Which strain along [010] under uniaxial stress brings the density of TaCrS4 (Cmmm) to 5.37 g/cm³ within 0.01 g/cm³? PBEsol runs in VASP 6.6.1 decide it. Runs are possible only at -1.5, -0.75, 0, +0.75 and +1.5 %.

Beginning at 0 %: 5.43 g/cm³. Value too high. Because stretching a crystal usually lowers its density, the search moves to +0.75 %. Result: 5.40 g/cm³. A straight line through the last two results points to about +1.50 %. +1.5 % is the nearest setting and gives 5.37 g/cm³. The target of 5.37 g/cm³ is met within tolerance, so the search stops here.